SeSI4 (Cmmm) and pressure: a step-by-step search for a wanted band gap

In this example we want to find the pressure at which the band gap of SeSI4 (Cmmm) comes to 0.53 eV, within 0.01 eV. We answer this with calculations using rev-vdW-DF2 in VASP. Only 0, 0.5, 1 and 2 GPa are available as settings for the runs, and any answer must be chosen from among them.

At 0 GPa, the starting point of the search, the result is 0.67 eV. Since the first run sat at the edge of the available settings and its value was too high, all remaining candidates lie on one side. Of these, 1 GPa comes next, and it gives 0.53 eV. We have found the setting we were looking for: 1 GPa gives 0.53 eV, which meets the target of 0.53 eV after two runs.